Finding the thickness of a film with (001) faces that sets the density of states near the Fermi level of Fe2Si (I4/mmm)

The aim is to find the thickness of a film with (001) faces at which Fe2Si (I4/mmm) has a density of states near the Fermi level of 1.089 states/eV per atom within 0.010 states/eV per atom, using PBEsol calculations in FLEUR MaX-R8.1. Runs are available only at 4.4, 8.8, 13.2 and 17.6 Å.

We begin at 8.8 Å and obtain 1.008 states/eV per atom. Since the result lies below the target and the direction of change is not yet known, a second run follows at 13.2 Å: 0.924 states/eV per atom. The step went the wrong way. At 4.4 Å, on the other side, the result is 1.087 states/eV per atom. The value falls inside the tolerance, and the search ends here.